# The density of Ba2NbSnO6 (P4/mmm) as a function of biaxial strain in the (001) plane

At which biaxial strain in the (001) plane does the density of Ba2NbSnO6 (P4/mmm) reach 6.92 g/cm³, within 0.01 g/cm³? I answer this question with calculations using PBEsol in GPAW. Calculations are available only at the following settings: -2.25, -1.5, -0.75 and 0 %.

The first run, at 0 %, gives 6.84 g/cm³.

The value so far is too low. Since stretching a crystal usually lowers its density, I move to -0.75 %, which gives 6.92 g/cm³.

With this result inside the tolerance, no further runs are needed. The search took two runs.